The task is to find, among 9 point defects in crystals that contain rhodium, one whose defect formation energy equals −0.468 eV within 0.100 eV. Calculations with PBEsol in GPAW 26.7.0 are done one candidate at a time. Earlier calculations give the maximum shift of a host atom for every candidate. The following table lists them.

```
candidate   crystal structure                                                                       defect  max. shift of a host atom (Å)
ScRh                CsCl type                                          Rh-on-Sc antisite, cell of 32 atoms                           0.13
AlRh3                P6_3/mmc                                                 Rh vacancy, cell of 23 atoms                           0.05
Al5Rh                    Amm2                                                 Rh vacancy, cell of 35 atoms                           0.21
RhMo                     R-3m  Rh-on-Mo antisite, −1% biaxial strain in the (0001) plane, cell of 32 atoms                           0.03
RhTe                NiAs type                                                 Rh vacancy, cell of 31 atoms                           0.14
Nb3Rh                   Pm-3n                                                 Nb vacancy, cell of 31 atoms                           0.17
Ti2Ga2PtRh              P-6m2                                          Ga-on-Ti antisite, cell of 36 atoms                           0.12
Li4RhH4                  I4/m                                            Li interstitial, cell of 37 atoms                           0.40
RhB                 NiAs type                                             C interstitial, cell of 33 atoms                           0.32
```

The choice is guided by a trend. For point defects in crystals that contain rhodium, those with a larger maximum shift of a host atom mostly show a higher defect formation energy.

The starting candidate is the Rh-on-Sc antisite in ScRh. The value obtained is 0.175 eV. Too high. We move to a smaller maximum shift of a host atom and select the Rh vacancy in AlRh3, with 0.05 Å. There the value is 1.752 eV. The rule of thumb fails for the Rh vacancy in AlRh3. Its result lies further from the target. So the maximum shift of a host atom is only a partial guide, and the search continues. Since the value is too high, the next choice is the Rh-on-Mo antisite in RhMo, whose maximum shift of a host atom of 0.03 Å is smaller. It yields −0.405 eV. The search is complete after three runs. This is the crystal sought.